Which of 8 films that contain germanium has a work function of 4.36 eV, within 0.02 eV? We calculate the work function with optB88-vdW in CP2K, one candidate at a time.

The table lists the mean nearest-neighbour distance of every candidate, taken from earlier calculations.

```
candidate             crystal structure                    film  mean nearest-neighbour distance (Å)
Si2GeC(11-20)                    P6_3mc                   5.1 Å                               1.9997
Ta2Ni5Pd5Si5Ge3(100)                  –  8 Å, Ta at the surface                               2.3857
Ni5Pd5Pt2Si5Ge3(100)                  –  8 Å, Pt at the surface                               2.3541
NbGe2(11-20)                     P6_222                  10.7 Å                               2.6721
TiGe2(001)                         Fddd                  10.9 Å                               2.6224
Ge5Te2O8(001)                         –  9 Å, Te at the surface                               1.9250
Zr2Ni5Pd5Si5Ge3(100)                  –  8 Å, Zr at the surface                               2.3963
NiPdSiGe(100)                         –  8 Å, Ge at the surface                               2.3654
```

Among films that contain germanium, a larger mean nearest-neighbour distance mostly goes with a smaller work function, according to earlier results. This guides our next pick.

1. Our first choice, Ni5Pd5Pt2Si5Ge3(100), yields 4.95 eV.
2. That is too high, so we turn to a crystal with a larger mean nearest-neighbour distance: NbGe2(11-20), with 2.6721 Å. It gives 4.33 eV.
3. Linear estimate: a mean nearest-neighbour distance of about 2.6567 Å. Among the remaining crystals, TiGe2(001) (2.6224 Å) comes nearest, and its result is 4.37 eV.

That value matches the target, 4.36 eV, and the search ends after three runs.